The band gap of crystals that contain phosphorus: looking for a match

Here we ask which of 15 crystals that contain phosphorus comes within 0.060 eV of a band gap of 0.247 eV. Calculations with rev-vdW-DF2 in CP2K are run for one candidate after another. The following table gives the known mean atomic mass for every candidate.

\begin{tabular}{lr}
\hline
candidate & mean atomic mass (u) \\
\hline
P2Se5 (Fdd2) & 65.26 \\
Al5As3P2 (R3m) & 42.16 \\
MgSiP2 (I-42d) & 28.58 \\
SrCuP (P6\_3/mmc) & 60.71 \\
AlIn4P5 (R3m) & 64.11 \\
K4ZnP2 (R-3m) & 40.53 \\
NbP (I4\_1md) & 61.94 \\
As4PI (P4mm) & 76.26 \\
Ba8Bi2AsP (Amm2) & 135.21 \\
W4PI (P4mm) & 148.87 \\
In2BP3 (I-4m2) & 55.56 \\
AlB2PN2 (I-4m2) & 17.93 \\
Pd3P2S8 (P-3m1) & 49.05 \\
NbP2 (C2/m) & 51.62 \\
In3SbAsP (Imm2) & 95.35 \\
\hline
\end{tabular}

Earlier results show that, for crystals that contain phosphorus, the band gap is mostly smaller where the mean atomic mass is higher. This is the rule we use to pick candidates. The first candidate is K4ZnP2, and its band gap comes out at 0.849 eV. The result is above the target. We therefore move to a higher mean atomic mass and try As4PI (76.26 u), which gives 0.000 eV. Drawing a straight line through the last two results, we expect the target near a mean atomic mass of 65.87 u. The closest remaining candidate is P2Se5, at 65.26 u, which gives 0.286 eV. With that, this crystal meets the target of 0.247 eV, and no further candidates need checking.